This page records a search for the share of As replaced by Bi that brings the mean nearest-neighbour distance of Cd2Ge2As3P (C2) to 2.57 Å (tolerance 0.01 Å), using PET-OMat-S in UPET 0.3.1. The only settings available for runs are 0, 33.3, 66.7 and 100 %.

At 0 % the result is 2.47 Å. The next run uses 33.3 % and gives 2.51 Å. I chose it because the first run, made at the extreme setting, gave a result that was too low, so only settings on one side were left. That step went the right way but not far enough, so I went further, to 66.7 %. It gives 2.57 Å. That is within the tolerance, so the search ends here.